## Tuning the longitudinal speed of sound of LiZnP (half-Heusler) by pressure

The question here is which pressure gives LiZnP (half-Heusler) a longitudinal speed of sound of 7.0 km/s, within 0.1 km/s, and we settled it with PBEsol calculations in VASP. The available runs are restricted to 0, 3, 6 and 12 GPa, and intermediate settings were not computed.

Starting at 0 GPa, we obtain 6.2 km/s. With the first run at an extreme setting giving too low a value, there was only one way to go, and 6 GPa was run next, giving 6.7 km/s. By a linear estimate from the last two results the target lies near 9.6 GPa, so the next run was at 12 GPa, the closest available, giving 7.0 km/s. This is within the tolerance, which ends the search after three runs.

For reference, the runs just described are summarised below in the order in which they were performed.

\begin{tabular}{lr}
\hline
pressure (GPa) & longitudinal speed of sound (km/s) \\
\hline
0 & 6.2 \\
6 & 6.7 \\
12 & 7.0 \\
\hline
\end{tabular}